For TiSiO4 (F-43m), the minimum optical phonon frequency is to reach 72.40 cm⁻¹, within 2.00 cm⁻¹. The shear strain between [110] and [001] needed for this is found with rigid-ion Morse calculations in LAMMPS 22 Jul 2025. Runs are available only at 0, +1.2, +2.4 and +3.6 %.

A first run is made at +2.4 %. The result is 60.98 cm⁻¹. This is below the target. A second run, at +3.6 %, is needed to find the direction. It gives 47.65 cm⁻¹. By a linear estimate from the last two runs, the target lies at about +1.4 %. The next run is at +1.2 %, the closest setting. It gives 71.60 cm⁻¹. This meets the target of 72.40 cm⁻¹ within the tolerance. The search is complete.